## Screening crystals of space group P6_3/mcm for a given minimum direct gap

Among 11 crystals of space group P6_3/mcm, one with a minimum direct gap of 0.95 eV, within 0.10 eV, is sought. Calculations use PBEsol in VASP, for one candidate at a time. Earlier calculations give the volume per atom of each candidate. The table lists these values.

```
candidate  volume per atom (Å³)
Sr5As3H                  26.608
Li2CO3                    8.034
Na2CO3                   10.881
Sr6GaP5                  30.930
Ba5As3H                  31.704
Rb2CO3                   16.951
Sr6GaN5                  20.465
Cs2CO3                   19.911
Tl2CO3                   16.259
Sr6GaAs5                 33.154
Ca5As3H                  22.144
```

The choice follows a trend seen in earlier results for crystals of space group P6_3/mcm. Those with a larger volume per atom mostly have a smaller minimum direct gap.

For Sr6GaN5, the first candidate, the minimum direct gap is 0.24 eV. This is too low. So a crystal with a smaller volume per atom is next: Tl2CO3, with a volume per atom of 16.259 Å³. It gives 0.98 eV. This is the crystal that was looked for. The search took two runs.